In this example we ask at which biaxial strain in the (110) plane the volume per atom of B2PN (I-42d) reaches 8.750 Å³, within 0.010 Å³. We answer the question with calculations using GFN1-xTB in tblite 0.8.0. Only the settings 0, +0.5, +1 and +1.5 % are available for the calculations.

Our starting point is 0 %, which gives 8.678 Å³. The current value is too low. From physics we expect the following: stretching a crystal usually gives it more volume. Following this, we continue with +0.5 % and obtain 8.750 Å³. With this result the target is met within the tolerance. In total the search required two runs.